Which strain along [1-100] under uniaxial stress brings the transverse strain of VFeN2Cl2 (P-6m2) to -0.532 %? We accept results within 0.060 %. Each run is done with VASP 6.6.1 at the rev-vdW-DF2 level. Runs are only possible at -2, -1, +1 and +2 %.

The search begins at -2 %, with a result of 0.547 %.

So far the result is too high. From physics, a crystal that is stretched in one direction usually shrinks across it. The next setting is chosen on the side this points to. -1 % gives 0.288 %.

The last two runs suggest, by a straight line, a setting of about +2.2 %. The closest we can use is +2 %. It gives -0.555 %.

This value is close enough to the target of -0.532 %. The search took three runs.